### Si7Ge2C5 (R3m): the pressure required for a given lattice parameter c

The question was at which pressure the lattice parameter c of Si7Ge2C5 (R3m) reaches 68.24 Å, within 0.09 Å. It was answered by calculations with r2SCAN+rVV10 in the unnamed plane-wave code. Runs can only be carried out at the following settings: 0, 1, 2 and 4 GPa.

A first run was made at 1 GPa and gave 69.63 Å. So far the value is too high. The next setting, 4 GPa, was picked on the side indicated by the fact that pressure usually shortens the lattice parameters, and it gave 68.25 Å. The tolerance is met by this value, so the search was concluded.